The task is to find the pressure giving TiCu (P4/nmm) a Fermi velocity of 3.99 ×10⁵ m/s, to within 0.02 ×10⁵ m/s. Runs are done with PBE in Elk 10.4.9. Structures come from an earlier relaxation with PBEsol. The available settings are limited to 0, 3, 6 and 12 GPa.

The first run, at 0 GPa, gives 3.78 ×10⁵ m/s. Since the first run, at an extreme setting, came out too low, settings on only one side are left. Next: 3 GPa, giving 3.85 ×10⁵ m/s. Right direction, too short a step. We continue to 12 GPa and get 4.04 ×10⁵ m/s. The target lies between the results at 3 GPa and 12 GPa, so the next run is at 6 GPa, between them. It gives 3.92 ×10⁵ m/s. The target of 3.99 ×10⁵ m/s lies between the results for 6 GPa and 12 GPa, which are neighbouring settings, but neither result is within tolerance. The closest is 12 GPa, with 4.04 ×10⁵ m/s. A straight line between the two results reaches the target at about 9.5 GPa.

The runs described above are collected below in the order they were carried out.

```
pressure (GPa)  mean Fermi velocity (×10⁵ m/s)
0                                         3.78
3                                         3.85
12                                        4.04
6                                         3.92
```